Calculations with PET-OMAD-S in UPET 0.3.1 were used to find the biaxial strain in the (100) plane giving CsKIBr (P4mm) a strain normal to the plane of 1.37 %, within 0.20 %. The set of settings was fixed in advance at -2, -1, +1 and +2 %, so runs could be made at these values only.

The search began at −1 %, which gave 0.82 %.

With the value so far too low, the search moved to the side indicated by the physics, because a crystal that is stretched in a plane usually gets thinner across it. The run at −2 % gave 1.79 %.

The search stopped here with no setting inside the tolerance. The target, 1.37 %, lay between the results of the adjacent settings −2 % and −1 %, and neither was within the tolerance. Of the two, −2 % was closer, with 1.79 %. A straight line between the results met the target at about −1.6 %.